This section determines which biaxial strain in the (001) plane brings the minimum direct gap of GaAl3N4 (Pm) to 3.56 eV within 0.03 eV, using PW91 in PySCF. The structures were taken from an earlier relaxation with PBEsol. Calculations are available only at 0, +0.75, +1.5 and +2.25 %.

A first calculation at 0 % yields 3.69 eV. A value that is too high at the extreme setting of the range leaves only one direction open. The search continued with +0.75 % and obtained 3.61 eV. A straight line through the previous two results crosses the target at about +1.22 %. Taking the nearest available setting, +1.5 %, yields 3.47 eV. Between +0.75 % and +1.5 % no further setting is available, and neither of their results lies within the tolerance of the target value. The target, 3.56 eV, would be reached at about +1.02 % on a straight line between them. The closest result is that of +0.75 %, 3.61 eV.